### Which pressure gives AlB3N4 (Imm2) the band gap I want

Goal: a band gap of 2.523 eV for AlB3N4 (Imm2), within 0.020 eV, by adjusting the pressure. Calculations: rVV10, the unnamed code. Runs are possible at 0, 1, 2 and 4 GPa and at no other settings.

First run: 0 GPa, result 2.571 eV. Since the starting setting was already an extreme one and the result was too high, I could only move in one direction. The next run, with 2 GPa, gives 2.417 eV. The linear estimate from the last two points is about 0.6 GPa. I ran the closest available setting, 1 GPa, and got 2.489 eV. Between 0 GPa and 1 GPa there is no further setting to try, and neither result is close enough to 2.523 eV. The nearer of the two is 1 GPa, at 2.489 eV. If the result changed linearly between them, the target would be reached near 0.6 GPa.